# Search over pressure for a wanted mean nearest-neighbour distance of Ba2NbBiO6 (P4/mmm)

What pressure brings the mean nearest-neighbour distance of Ba2NbBiO6 (P4/mmm) to 2.18 Å, within 0.01 Å? This was settled by calculations with LDA, using VASP. The answer has to be looked for among 0, 4, 8, 12 and 16 GPa, since runs are possible at these settings only.

At 0 GPa, the first run gave 2.25 Å. The run so far gave a value that is too high, and pressure usually brings the atoms closer together. This points towards 4 GPa, which was run next and gave 2.23 Å. Going further in the same direction, a run at 8 GPa was made, giving 2.21 Å. This moved toward the target but not far enough, and the next run was made further on, at 16 GPa. It gave 2.18 Å. The target of 2.18 Å is met within the tolerance, so no further runs were needed.

The runs referred to above are summarised in the following table, in the order in which they were performed.

| pressure (GPa) | mean nearest-neighbour distance (Å) |
|---|---|
| 0 | 2.25 |
| 4 | 2.23 |
| 8 | 2.21 |
| 16 | 2.18 |